Reaching a target density in Cs2O (R-3m) through the biaxial strain in the (0001) plane

Runs with PBEsol in VASP 6.6.1 were used to locate the biaxial strain in the (0001) plane at which the density of Cs2O (R-3m) equals 4.82 g/cm³ to within 0.01 g/cm³. Calculations can only be done at -3.6, -2.4, -1.2 and 0 %.

The first run is at 0 % and gives 4.61 g/cm³. So far the value is too low. The next setting follows from the fact that stretching a crystal usually lowers its density, which points to -2.4 %. Its result is 4.73 g/cm³. The straight line through the two most recent points crosses the target at about -4.2 %. Running at -3.6 %, the nearest option, gives 4.82 g/cm³. The value is acceptably close to 4.82 g/cm³, so no further runs are needed.

The table below lists every run from the steps above in chronological order.

```
strain (%)	density (g/cm³)
0	4.61
-2.4	4.73
-3.6	4.82
```